Among 16 crystals of two elements, a crystal with a maximum zone-centre phonon frequency without LO shift of 926.0 cm⁻¹ (tolerance 30.0 cm⁻¹) was sought. Each candidate was calculated in turn with LDA in VASP. The mean atomic mass of each candidate was already known and is listed below.

| candidate | mean atomic mass (u) |
|---|---|
| Si5Ge3 (P3m1) | 44.8 |
| CaTl (CsCl type) | 122.2 |
| Al3Rh (Cu3Au type) | 46.0 |
| PdSn (NiAs type) | 112.6 |
| SiC (P3m1) | 20.0 |
| SnS2 (CdI2 type) | 60.9 |
| K2Se3 (Cmc2_1) | 63.0 |
| GeO2 (P4_2/mnm) | 34.9 |
| SiC3 (P-4m2) | 16.0 |
| ZnNi (CsCl type) | 62.0 |
| RhW (P4/mmm) | 143.4 |
| SrPd5 (P6/mmm) | 103.3 |
| OsSi (P2_13) | 109.2 |
| VCr (CsCl type) | 51.5 |
| Si3Sn (P3m1) | 50.7 |
| AlW3 (Pm-3n) | 144.6 |

Previous results for crystals of two elements had shown that a higher mean atomic mass was mostly accompanied by a lower maximum zone-centre phonon frequency without LO shift, and the next pick was based on this. Run one was done for AlW3 and gave 359.3 cm⁻¹. Too low. The next candidate, ZnNi, had a lower mean atomic mass (62.0 u) and gave 260.0 cm⁻¹. The rule of thumb failed for ZnNi, whose result moved further from the target. The mean atomic mass was clearly not the only influence, and the search proceeded. To bring the value up, a lower mean atomic mass was needed. SiC3, at 16.0 u, was calculated and returned 1062.3 cm⁻¹. A linear estimate from the last two results placed the target near a mean atomic mass of 23.8 u. The closest remaining candidate, SiC at 20.0 u, returned 932.5 cm⁻¹. This crystal matched the requirement, and the search ended after four runs.